Among 16 crystals of space group C2/m, which one has a band gap of 4.8 eV, to within 0.1 eV? Each candidate is calculated in turn with PBEsol, using VASP.

From previous calculations we already know the mean nearest-neighbour distance of each candidate. These values are collected in the following table.

\begin{tabular}{lr}
\hline
candidate & mean nearest-neighbour distance (Å) \\
\hline
Pb2SO5 & 1.79 \\
Hf2Ti3N5 & 2.13 \\
TaW4 & 2.73 \\
TiTa3C2 & 2.16 \\
NbNO & 1.93 \\
HfSiO4 & 1.75 \\
BiSbSe3 & 2.70 \\
Ba2Ag2O3 & 2.14 \\
Hf6CN5 & 2.24 \\
La3AgAu2O6 & 2.10 \\
Mg5Sn2O7 & 2.05 \\
FeCoBi2O6 & 1.97 \\
KSb2 & 3.10 \\
CsK2La3S6 & 2.97 \\
Ga2AsP & 2.35 \\
Y6AlGaN8 & 2.31 \\
\hline
\end{tabular}

In earlier results for crystals of space group C2/m, crystals with a larger mean nearest-neighbour distance have usually had a smaller band gap. The search makes use of this trend.

First, Hf6CN5 is calculated, giving a band gap of 0.0 eV. To bring the value up, we pick a crystal with a smaller mean nearest-neighbour distance: HfSiO4, at 1.75 Å. This gives 4.8 eV. That matches the target of 4.8 eV within the tolerance, and the search is complete after two runs.